The question is at which biaxial strain in the (001) plane the in-plane stress of TiNbSbO6 (P-1) reaches -2.30 GPa, within 0.20 GPa. Calculations with PBEsol in VASP 6.6.1 answer it. Calculations can be performed at -1, -0.5, +0.5 and +1 % and at no other setting.

Run 1: -0.5 %. Result: -1.13 GPa. The last result was too high. It follows from physics that more stretching needs more tensile stress. The search accordingly proceeds to -1 %. The run gives -2.32 GPa. This lies within the tolerance. The search ends after two runs. The exact target of -2.30 GPa corresponds to about -0.992 %. This follows from interpolation between runs.